Searching crystals that contain gallium for a chosen band gap

We search 16 crystals that contain gallium for a band gap of 2.98 eV, within 0.10 eV, calculating one candidate at a time with rev-vdW-DF2 in VASP 6.6.1. Before these calculations, we relax the crystal structures with r2SCAN. We already know the mean atomic mass of every candidate, as the table shows.

```
candidate    structure  mean atomic mass (u)
Ga4Sb3As            Cm                  89.9
AlGa3InP5          R3m                  50.6
CsGaS2            C2/c                  66.7
GaCuHg2Se3S         Cm                 100.4
GaSnTe2         P4/mmm                 110.9
Ga2BP3          Cmc2_1                  40.5
Ga2SbAs             Cm                  84.0
AlGaAu2O4         R-3m                  69.3
GaInCu2Te4         I-4                 102.8
GaCuHg2Se3S         Cc                 100.4
Ga3AlAs4          P3m1                  67.0
AlGa2As3          P3m1                  65.2
ScGaO3        P6_3/mmc                  32.5
GaInP2            P3m1                  61.6
NaGa4           I4/mmm                  60.4
Ti2GaPt2Sb       I-42d                 112.9
```

Earlier results for crystals that contain gallium show that those with a higher mean atomic mass mostly have a smaller band gap. We use this to guide the choice.

1. We start with AlGa2As3, whose band gap comes out at 0.67 eV.
2. Too low. A lower mean atomic mass should help, so we try ScGaO3 (32.5 u) and get 2.90 eV.

This crystal meets the requirement, and we end the search.